We search 11 crystals of two elements for a minimum direct gap of 4.19 eV, within 0.10 eV, calculating one candidate after another with PBE as implemented in Elk 10.4.9. All calculations start from structures that had already been relaxed with r2SCAN.

The candidates and their known mean atomic mass are as follows.

| candidate | mean atomic mass (u) |
|---|---|
| SrTe (rock salt) | 108 |
| AlAs (zinc blende) | 51 |
| GaP (wurtzite) | 50 |
| RuSi (P2_13) | 65 |
| ZnSe (zinc blende) | 72 |
| AlP (zinc blende) | 29 |
| AlN (wurtzite) | 20 |
| ZnS (wurtzite) | 49 |
| AlN (zinc blende) | 20 |
| BP (wurtzite) | 21 |
| ZnTe (wurtzite) | 96 |

Earlier work on crystals of two elements suggests a helpful rule for them: where the mean atomic mass is higher, the minimum direct gap is mostly smaller. This guides the choice.

1. Our first calculation, for AlP, yields 3.24 eV.
2. Since the result is below the target, the next candidate should have a lower mean atomic mass. We pick AlN (wurtzite) (20 u), which gives 4.24 eV.

This crystal fits the target of 4.19 eV, which ends the search.